# Finding the strain along [100] under uniaxial stress at which SnSiO4 (Cmmm) reaches a target minimum direct gap

Calculations with PBE in VASP 6.6.1 were used to determine the strain along [100] under uniaxial stress at which SnSiO4 (Cmmm) attains a minimum direct gap of 1.75 eV, within 0.01 eV. Only the settings -1, -0.5, 0, +0.5 and +1 % are accessible in the present set of runs.

The first run, at -0.5 %, gives 1.83 eV. A second run at 0 %, made because the first value was too high and the direction not yet known, yields 1.79 eV.

The linear estimate from the last two runs is about +0.50 %. Choosing the nearest setting, +0.5 %, gives 1.75 eV. Since this result is within the tolerance, no further runs were needed. In total, the search took three runs.